We seek the biaxial strain in the (010) plane at which Al7InP4N4 (Cm) has a volume per atom of 15.752 Å³, to within 0.040 Å³, and determine it with PBE calculations in VASP. Calculations are available only at the following settings: 0, +1, +2 and +3 %.

The search starts at 0 %, where the calculation gives 15.622 Å³.

The value so far is too low. Since stretching a crystal usually gives it more volume, the next setting lies on the side that corrects this, and it is +1 %. It gives 15.839 Å³.

No available setting reaches 15.752 Å³ within the tolerance. The target lies between the results for the neighbouring settings 0 % and +1 %, but neither result is close enough. The closer of the two is +1 %, with 15.839 Å³. A straight line between the two results reaches the target at about +0.6 %.